Using UPET 0.3.1 with PET-OMat-S, the Debye temperature was computed candidate by candidate to find which of 11 crystals of space group P3m1 comes to 506.51 K within 10.00 K. For reference, the table below lists the mean nearest-neighbour distance of all candidates, taken from earlier calculations.

| candidate | mean nearest-neighbour distance (Å) |
|---|---|
| AlGa2As3 | 2.486 |
| GaInAs2 | 2.545 |
| W4Mo3N7 | 2.179 |
| WMoB | 2.169 |
| AlCoAg | 2.540 |
| AgRhRu2 | 2.654 |
| VGaC2 | 1.923 |
| TaMo2CN2 | 2.186 |
| TaNb2CN2 | 2.244 |
| Mg4TiSiO8 | 1.836 |
| Si4Ge5Sn2C | 2.344 |

Among crystals of space group P3m1, a larger mean nearest-neighbour distance has mostly gone with a lower Debye temperature in earlier results, and the choice of candidates follows this trend. To begin, Si4Ge5Sn2C is taken, giving a Debye temperature of 302.57 K. Below target. Next is VGaC2, chosen for its smaller mean nearest-neighbour distance (1.923 Å), with the result 471.60 K. The linear estimate based on the last two results is a mean nearest-neighbour distance of about 1.836 Å. Of the candidates not yet calculated, Mg4TiSiO8 (1.836 Å) lies nearest and yields 587.68 K. No crystal meeting the criterion was found. Taken together, the computed results and the search rule place the required mean nearest-neighbour distance between 1.836 Å and 1.923 Å, and none of the candidates not yet computed lies in this window. The nearest value obtained was 471.60 K, for VGaC2.